### Finding the share of Mg replaced by Cd that gives Mg2Si (antifluorite) a chosen density

To find the share of Mg replaced by Cd at which Mg2Si (antifluorite) has a density of 2.011 g/cm³ within 0.200 g/cm³, runs at several settings are calculated with MS-PBEl in VASP 6.6.1. Calculations are available only at 0, 12.5, 62.5, 87.5 and 100 %.

The first run, at 100 %, gives 6.333 g/cm³. At the first setting, which lies at the edge of the range, the value was too high. The search continues on the only side left, with 62.5 %, and the result is 4.773 g/cm³.

That moved toward the target without reaching it. The next run goes further, to 12.5 %, and gives 2.537 g/cm³. Drawing a straight line through the last two results puts the target near 1 %. The run is made at 0 %, the nearest available setting, and gives 1.970 g/cm³. The result is within the tolerance, and with that the search is complete after four runs.